Pressure as a control on the mean nearest-neighbour distance of Si5Ge4Sn3C4 (P3m1)

The target is a mean nearest-neighbour distance of 2.115 Å for Si5Ge4Sn3C4 (P3m1), within 0.002 Å. We calculate with PBEsol in GPAW 26.7.0 to locate the pressure that gives it. Runs are available at 0, 2.5, 5, 7.5 and 10 GPa and at no other setting.

At 0 GPa, the first calculation yields 2.165 Å. With the value too high, the study turns to the side that the physics favours, because pressure usually brings the atoms closer together. It runs 5 GPa and obtains 2.138 Å.

The linear estimate from the last two runs points to about 9.3 GPa, so we run at 10 GPa, the closest available setting. It yields 2.116 Å. With this the search reaches 2.115 Å within the tolerance and stops.